Screening point defects in crystals that contain tungsten for a target change in volume per atom

This search covers 13 point defects in crystals that contain tungsten. The target change in volume per atom is -0.862 %, within 0.200 %. Candidates are calculated one after the other with r2SCAN+D3(BJ) in VASP.

The candidates and their distance to the site's neighbours, as known from earlier calculations, are as follows.

```json
[
  {"candidate": "WMoSe4", "crystal structure": "P-6m2", "defect": "P-doped, cell of 24 atoms", "mean distance to neighbours (Å)": 2.3988},
  {"candidate": "W2Mo2Se3S5", "crystal structure": "P3m1", "defect": "Sb-doped, cell of 36 atoms", "mean distance to neighbours (Å)": 2.7408},
  {"candidate": "W2Mo2Te3S5", "crystal structure": "P3m1", "defect": "Bi-doped, cell of 36 atoms", "mean distance to neighbours (Å)": 2.9143},
  {"candidate": "W3MoSe4S4", "crystal structure": "Pm", "defect": "Cl-doped, cell of 24 atoms", "mean distance to neighbours (Å)": 2.5196},
  {"candidate": "Nb2W2SeS7", "crystal structure": "P3m1", "defect": "4.76% Sb", "mean distance to neighbours (Å)": 2.9234},
  {"candidate": "WSeS", "crystal structure": "P-6m2", "defect": "Fe-doped, cell of 24 atoms", "mean distance to neighbours (Å)": 2.3755},
  {"candidate": "W2Mo2SeS7", "crystal structure": "P3m1", "defect": "14.3% P", "mean distance to neighbours (Å)": 2.4094},
  {"candidate": "W5Te4Se2S4", "crystal structure": "Cm", "defect": "10% Sb", "mean distance to neighbours (Å)": 2.7151},
  {"candidate": "NbW3Se6S2", "crystal structure": "P3m1", "defect": "P-doped, cell of 36 atoms", "mean distance to neighbours (Å)": 2.4021},
  {"candidate": "W2Se3S", "crystal structure": "P3m1", "defect": "N-doped, cell of 24 atoms", "mean distance to neighbours (Å)": 2.0102},
  {"candidate": "WMoSe2S2", "crystal structure": "P3m1", "defect": "Nb-doped, cell of 48 atoms", "mean distance to neighbours (Å)": 2.4956},
  {"candidate": "WTeS", "crystal structure": "P3m1", "defect": "As-doped, cell of 36 atoms", "mean distance to neighbours (Å)": 2.5505},
  {"candidate": "NbW2MoSe8", "crystal structure": "Pmm2", "defect": "12.5% Sb", "mean distance to neighbours (Å)": 2.8835}
]
```

Earlier data on point defects in crystals that contain tungsten: distance to the site's neighbours and change in volume per atom mostly rise together. So a larger distance to the site's neighbours points to a larger change in volume per atom. This guides the selection.

1. First candidate: W5Te4Se2S4 with 10% Sb. Its change in volume per atom comes out at 3.509 %.
2. The result is too high. Next is a crystal with a smaller distance to the site's neighbours: N-doped W2Se3S, with 2.0102 Å. It gives -1.137 %.
3. The last result is too low, so the search moves to a larger distance to the site's neighbours. Fe-doped WSeS (2.3755 Å) gives -0.221 %.

Result: no match found. The target was -0.862 %. The search rule and the completed runs place the expected distance to the site's neighbours between 2.0102 Å and 2.3755 Å. None of the remaining candidates falls in that interval. Closest value: -1.137 %, for N-doped W2Se3S.